Mg3ZnO4 (Cmmm): locating a target band gap as a function of biaxial strain in the (001) plane

For Mg3ZnO4 (Cmmm), the biaxial strain in the (001) plane yielding a band gap of 3.170 eV to within 0.020 eV is sought. PBEsol calculations with the unnamed code are used for this purpose. The accessible settings were limited to -1.2, 0, +1.2 and +2.4 %, and no intermediate values were considered.

The first run, at 0 %, gives 3.327 eV.

This exceeds the target, and with only one run available the direction of change is unknown. A run at +2.4 % gives 2.969 eV.

A linear estimate from the last two runs places the target near +1.1 %, so the closest available setting, +1.2 %, is used next and yields 3.168 eV.

This result is within the tolerance, so the search was concluded.